## Crystals that contain aluminium: a search on formation energy

Question: which of 16 crystals that contain aluminium has a formation energy of -0.6908 eV/atom, within 0.0600 eV/atom? We calculate the formation energy one candidate at a time, using PBEsol in Quantum ESPRESSO 7.5.

Earlier calculations give the volume per atom of each candidate. The table below lists them.

```
candidate,structure,volume per atom (Å³)
AlIn2AsP2,I-4m2,24.396
AlGa4As3P2,R3m,21.663
Al2GaN3,P3m1,10.791
VAlSe3,R32,19.815
Al2In2SbAs3,Pm,26.760
Al2CuAg,Heusler,14.546
AlNi2O4,spinel,9.345
Al4Cu5Ir,C2/m,13.609
Y2AlGaN4,I-4,12.766
ScAlB2N4,Pm,8.498
InAlN2,I-42d,12.718
ZnAl2GeN4,Pm,10.944
AlIn4N5,I4/mmm,11.784
Al2In3P5,Imm2,23.186
Al6SbAs3P2,P31m,22.907
BaAl2SnO6,R32,11.061
```

Earlier results for crystals that contain aluminium show a trend. Those with a larger volume per atom mostly have a higher formation energy. We use this to guide the choice.

1. For Y2AlGaN4, the first candidate, we get -1.2235 eV/atom.
2. Since the value is too low, we look for a larger volume per atom. VAlSe3 has 19.815 Å³. It gives -0.6989 eV/atom.

This crystal meets the target of -0.6908 eV/atom within the tolerance. We stop here, after two runs.